A search among sheets that contain sulfur for a crystal with a given electron affinity

The question is which of 12 sheets that contain sulfur has an electron affinity of 4.1 eV, within 0.1 eV. We calculate the electron affinity for one candidate at a time, with PBE+D3(BJ) in GPAW 26.7.0. The table below lists the band gap of each candidate, known from earlier calculations.

```
candidate                              form  band gap (eV)
TaReS4                         single layer            1.3
Bi2Se2S                parallel, Se over Se            0.7
Re3S4Cl                            2 layers            1.4
MnReS4                         single layer            1.0
Al2Cu2Bi2S3Cl8                     2 layers            1.3
Hf3TiSe7S                      single layer            0.4
Ti2Sn3S10                          2 layers            0.8
BiSbS2I2                           2 layers            1.6
SnS2            parallel, S over a deeper S            1.5
Sn4TeSe4S3                         2 layers            0.6
TiSn4S10                       single layer            0.7
WMo2Se2S4                      single layer            1.7
```

To guide the choice, we rely on a trend seen in earlier results for sheets that contain sulfur: where the band gap is larger, the electron affinity is mostly smaller.

The first calculation, for Re3S4Cl, gives 5.3 eV. Since we are above the target, we move to a larger band gap. WMo2Se2S4, at 1.7 eV, gives 3.9 eV. A straight line through the two latest points gives a band gap of about 1.7 eV. The nearest candidate left is BiSbS2I2 (1.6 eV), which gives 4.3 eV. The search ends here without a match. The results so far and the rule that guided the search indicate that the wanted crystal should have a band gap between 1.6 eV and 1.7 eV, but none of the untried candidates falls in that range. The closest result came from WMo2Se2S4, with 3.9 eV. In all, three runs were made.